### Strain along [100] under uniaxial stress as a handle on the transverse strain of GaInSb2 (P-4m2)

Using MACE-MPA-0 in MACE, we vary the strain along [100] under uniaxial stress for GaInSb2 (P-4m2) until its transverse strain comes to 0.37 %, within 0.07 %. Only the settings -2.4, -1.2, +1.2 and +2.4 % are available for runs.

We start at +1.2 % and obtain -0.34 %. The current result is too low. We know that a crystal that is stretched in one direction usually shrinks across it, so we move to -2.4 %, and the value there is 0.66 %. From the last two runs, a linear estimate places the target at about -1.4 %. At -1.2 %, the nearest available setting, we obtain 0.33 %. This is within the tolerance, so the search ends here.